Determination of the biaxial strain in the (10-10) plane at which BiFeO3 (R3c) attains a prescribed volume per atom

The following question is considered: at which biaxial strain in the (10-10) plane is a volume per atom of 12.64 Å³ obtained for BiFeO3 (R3c), within 0.03 Å³? It is answered by calculations with PET-OMat-S in UPET. The settings open to calculation are restricted to -2, -1, 0, +1 and +2 %.

The first run, at 0 %, gives 12.93 Å³. The value obtained so far is too high. Since stretching a crystal usually gives it more volume, the next run is made at -2 %, which gives 12.63 Å³. Since this falls within the tolerance, the search is complete, two runs having been made. The setting at which exactly 12.64 Å³ would be reached is estimated by interpolation between the runs as about -1.93 %.